Which of 10 crystals that contain tantalum has a density within 0.2 g/cm³ of 6.6 g/cm³? Candidates are calculated one by one with PET-MAD-S 1.6 in UPET.

The candidates and their known mean atomic mass are as follows.

| candidate | structure | mean atomic mass (u) |
|---|---|---|
| TiTaSi4 | P2/c | 56.86 |
| Ta2NbN3 | P-6 | 82.80 |
| TaCu3Se4 | P-43m | 85.93 |
| ZrTaC2 | Pmm2 | 74.05 |
| Ta3V7C6 | P-62m | 60.72 |
| TaMo5N6 | C2/m | 62.06 |
| Li5TaO5 | C2/m | 26.88 |
| K2TaNbO6 | Pmm2 | 44.80 |
| Ti2TaCu3 | P3m1 | 77.89 |
| TaNbCN | P-6m2 | 74.97 |

Among crystals that contain tantalum, a higher mean atomic mass has mostly gone with a higher density in earlier results. The choice of candidates follows this trend.

1. The search starts with Ta2NbN3, which gives 12.0 g/cm³.
2. Since the value is above the target, a crystal with a lower mean atomic mass is chosen next. This is K2TaNbO6 (44.80 u), which gives 5.8 g/cm³.
3. Since the value is below the target, a crystal with a higher mean atomic mass is chosen next. This is TiTaSi4 (56.86 u), which gives 6.7 g/cm³.

This crystal is the one that was looked for, and the search ends here.